### A target band gap among crystals of space group P-43m

Goal: find, among 11 crystals of space group P-43m, a crystal whose band gap is 1.629 eV within 0.080 eV. Calculations use r2SCAN+D3(BJ) in the unnamed code, one candidate at a time.

Known volumes per atom of the candidates, taken from earlier calculations:

```
candidate  volume per atom (Å³)
Zn3CdS4                    20.6
Zn3CdSe4                   23.8
ZnCd3Te4                   32.9
CuBC4N4                    15.5
Ag4BrCl3                   27.1
Na7LiSe4                   24.4
ZnBe3Se4                   18.2
TaCu3Se4                   22.0
Zn3BeSe4                   20.9
Na3Li5Se4                  20.6
ZnCd3Se4                   26.7
```

Within crystals of space group P-43m, earlier results mostly pair a larger volume per atom with a smaller band gap. The selection follows this.

For ZnCd3Te4, the first candidate, the calculated band gap is 1.333 eV. Since this falls short, a candidate with a smaller volume per atom is chosen: Ag4BrCl3 (27.1 Å³), which returns 1.588 eV. That matches the target within tolerance, and the search ends with this crystal.